# How to tune the density of Sr2ZnBi2 (Ibam) through the strain along [001] under uniaxial stress

For Sr2ZnBi2 (Ibam), we want to find the strain along [001] under uniaxial stress at which the density comes to 6.27 g/cm³, within 0.01 g/cm³. We answer this with calculations using PBE in VASP. Before we look for an answer, keep in mind that calculations can only be run at a fixed set of settings, namely -1.2, 0, +1.2 and +2.4 %.

The search starts at −1.2 %, where the result is 6.40 g/cm³. The value so far is too high. We know that stretching a crystal usually lowers its density, so the next setting should lie on the side this points to. We try 0 %, which gives 6.36 g/cm³. A linear estimate from the last two runs puts the target at about +2.7 %. The nearest setting we can use is +2.4 %, which gives 6.27 g/cm³. This is within the tolerance, so we stop. In total the search needed three runs.

The table below lists every run described above, in the order in which it was made.

\begin{tabular}{lr}
\hline
strain (\%) & density (g/cm³) \\
\hline
-1.2 & 6.40 \\
0 & 6.36 \\
2.4 & 6.27 \\
\hline
\end{tabular}